### HgSe (P3_221): finding the biaxial strain in the (0001) plane that gives the wanted in-plane stress

This search looks for the biaxial strain in the (0001) plane giving HgSe (P3_221) an in-plane stress of -0.434 GPa, with a tolerance of 0.040 GPa. Each run is a PBE+D3(BJ) calculation in VASP. Only -1, -0.5, +0.5 and +1 % are on offer as run settings.

Starting at +0.5 %, the result is 0.197 GPa. Current result too high. Physically, more stretching needs more tensile stress. That points towards -0.5 %, which returns -0.204 GPa. The last two runs, joined by a straight line, point to roughly -1.07 %. Running at -1 %, the nearest available, gives -0.421 GPa. Inside the tolerance, so no further runs are needed. Three runs in all.

The runs above are tabulated here in the sequence they were done.

```
strain (%)  in-plane stress (GPa)
0.5                         0.197
-0.5                       -0.204
-1                         -0.421
```